### A search over strain along [0001] under uniaxial stress for the wanted uniaxial stress of MgZnSe2 (R-3m)

Which strain along [0001] under uniaxial stress brings the uniaxial stress of MgZnSe2 (R-3m) to 2.1 GPa? We accept anything within 0.2 GPa. To find out, we run PBEsol in SIESTA. There are runs at -2, -1, +1 and +2 %. Those are the only settings we can use.

At -2 %, the first run gives -2.1 GPa. The value came out too low. What we know is that more stretching needs more tensile stress. So -1 % is the sensible next step. It gives -1.0 GPa.

The last two runs define a straight line. That line reaches the target around +1.8 %. So we go to +2 %, which gives 2.2 GPa. This is close enough to 2.1 GPa. We are done, after three runs.

Every run described above is in the next table. The rows follow the order of the runs.

| strain (%) | uniaxial stress (GPa) |
|---|---|
| -2 | -2.1 |
| -1 | -1.0 |
| 2 | 2.2 |